The task is to identify, from 12 crystals of space group Cm, a crystal whose minimum direct gap equals 0.531 eV within 0.080 eV. I proceed candidate by candidate, calculating the minimum direct gap with PBEsol in GPAW. The crystal structures used here had previously been relaxed with PBE. The table below gives the mean atomic mass of every candidate, which was known before the search began.

| candidate | mean atomic mass (u) |
|---|---|
| AlGa5N6 | 38 |
| AlGa5As6 | 69 |
| Al2Ga2SbAs3 | 67 |
| Y2ScAlO6 | 35 |
| Y3Al3In2N8 | 43 |
| LuGa3O6 | 48 |
| Al3Ga5N8 | 34 |
| Al2GaInSe6 | 71 |
| Zn2Al3GaO8 | 29 |
| GaIn3P4 | 67 |
| ScAlGaInSe6 | 73 |
| CaSiGe2S5 | 42 |

For crystals of space group Cm, previous results indicate that the minimum direct gap is mostly smaller when the mean atomic mass is higher. This tells me which candidate to take next.

The first candidate is LuGa3O6, with a minimum direct gap of 2.102 eV. Since the value exceeds the target, the next candidate should have a higher mean atomic mass. I chose ScAlGaInSe6 (73 u) and obtained 0.583 eV. I thus arrive at ScAlGaInSe6, whose value of 0.583 eV meets the target of 0.531 eV.